# Screening crystals of space group Pmm2 for a target formation energy

Out of 11 crystals of space group Pmm2, the goal is one with a formation energy of -2.836 eV/atom, within 0.080 eV/atom. Candidates are calculated one after another with PBE+D3(BJ) in GPAW. From earlier calculations we already know the volume per atom of each candidate:

```json
[
  {"candidate": "Re3SnSe4S4", "volume per atom (Å³)": 19.75},
  {"candidate": "Mg2ZrGeO6", "volume per atom (Å³)": 12.86},
  {"candidate": "SrPbAsBr", "volume per atom (Å³)": 42.22},
  {"candidate": "ReWMo2Se8", "volume per atom (Å³)": 19.59},
  {"candidate": "Sr2ZrGeO6", "volume per atom (Å³)": 12.81},
  {"candidate": "AlGaSbAs", "volume per atom (Å³)": 25.86},
  {"candidate": "TiNbReWS8", "volume per atom (Å³)": 17.59},
  {"candidate": "NbWSe2S2", "volume per atom (Å³)": 19.16},
  {"candidate": "HfW2SnS8", "volume per atom (Å³)": 19.76},
  {"candidate": "CdSnO2", "volume per atom (Å³)": 16.53},
  {"candidate": "ZnSn3O4", "volume per atom (Å³)": 17.20}
]
```

Earlier results for crystals of space group Pmm2 show that those with a larger volume per atom mostly have a higher formation energy. That is a useful guide when choosing the next candidate.

Starting with ZnSn3O4, the result is -1.242 eV/atom.

The result is above the target, so I moved to a crystal with a smaller volume per atom, namely Mg2ZrGeO6 (12.86 Å³). That gives -2.369 eV/atom.

Too high. A smaller volume per atom should help, so Sr2ZrGeO6 is next, with a volume per atom of 12.81 Å³, and it gives -2.824 eV/atom.

So this crystal is the one, found after three runs.